## Finding a wanted density of states near the Fermi level among crystals that contain platinum

The task is to identify, from 12 crystals that contain platinum, a crystal whose density of states near the Fermi level equals 1.015 states/eV per atom within 0.070 states/eV per atom. I proceed candidate by candidate, calculating the density of states near the Fermi level with optB88-vdW in VASP. The table below gives the mean atomic mass of every candidate, which was known before the search began.

| candidate | mean atomic mass (u) |
|---|---|
| PdPtSi2 (P2_1/m) | 89.4 |
| Cu3Pt (Cu3Au type) | 96.4 |
| VPt (Pmma) | 123.0 |
| PdPt2 (I4/mmm) | 165.5 |
| Ni6PdPt (P4/mmm) | 81.7 |
| Pd3PtSi2Ge2 (Pm) | 89.5 |
| Pd3Pt (P-6m2) | 128.6 |
| CoPtO2 (R-3m) | 71.5 |
| NiPt2Si6 (Immm) | 68.6 |
| Pd2PtRuGe4 (Pm) | 99.9 |
| Zn3Pt (P-6m2) | 97.8 |
| Fe2NiPt (P2/m) | 91.4 |

Among crystals that contain platinum, a higher mean atomic mass has mostly gone together with a higher density of states near the Fermi level in earlier results, and I let this guide my choice.

The search starts with NiPt2Si6. Its density of states near the Fermi level is 0.293 states/eV per atom. This is too low, so I turned to a crystal with a higher mean atomic mass: Cu3Pt, whose mean atomic mass is 96.4 u. It gives 0.420 states/eV per atom. As the value is too low, I went on to VPt, whose mean atomic mass of 123.0 u is higher. The calculation gives 1.060 states/eV per atom. With this, I have found the crystal sought. The search took three runs.